### Selecting one of the films that contain tin by its band gap

Which of the 11 films that contain tin has a band gap within 0.050 eV of 3.037 eV? I calculated the candidates in turn with PBEsol, using the unnamed plane-wave code.

Earlier calculations provide the mean nearest-neighbour distance for every candidate, as shown in the following table.

| candidate | crystal structure | film | mean nearest-neighbour distance (Å) |
|---|---|---|---|
| Ni3Sn2Sb2(001) | C2/m | 10.2 Å | 2.54 |
| Ba2SnPbO6(100) | I4/m | 8.9 Å | 2.16 |
| Ge2Sn3Sb5(100) | – | 15 Å, Ge at the surface | 2.92 |
| Cu3Sn2Pb3(0001) | – | 11 Å, Cu at the surface | 2.68 |
| IrSnSe(010) | P2_1/c | 9.5 Å | 2.47 |
| Ge2SnO6(001) | C2/c | 5.3 Å | 1.79 |
| SnSiO4(100) | I-4 | 7.9 Å | 1.68 |
| Sn4S5(001) | I4/m | 8.3 Å | 2.66 |
| Ag2SnTe2Se(010) | Cmc2_1 | 20.1 Å | 2.65 |
| SnPb4Se5(010) | R-3m | 8.6 Å | 2.83 |
| Si3GeSnC3(11-20) | R3m | 6.7 Å | 1.94 |

The choice of the next candidate is guided by earlier results for films that contain tin, in which a larger mean nearest-neighbour distance mostly coincided with a smaller band gap.

Starting with IrSnSe(010), the result is 0.000 eV.

The value is too low. Moving to a smaller mean nearest-neighbour distance, the next candidate was SnSiO4(100), with 1.68 Å, and it gave 3.060 eV.

This is the crystal in question, and the search ends after two runs.